This section determines the strain along [010] under uniaxial stress that brings the density of Co3NiCu2 (Cm) to 8.85 g/cm³ within 0.01 g/cm³. The calculations use MACE-MPA-0 in MACE. The calculations cover only the settings -2, -1, 0, +1 and +2 %.

We begin at 0 % and obtain 8.89 g/cm³. The value so far is too high. Since stretching a crystal usually lowers its density, the next run moves to +2 %, which gives 8.81 g/cm³. From a linear estimate through the last two points, the target lies at about +1.0 %. At +1 %, the closest available setting, the calculation gives 8.85 g/cm³. Here the result reaches the target of 8.85 g/cm³ within the tolerance, and the search ends.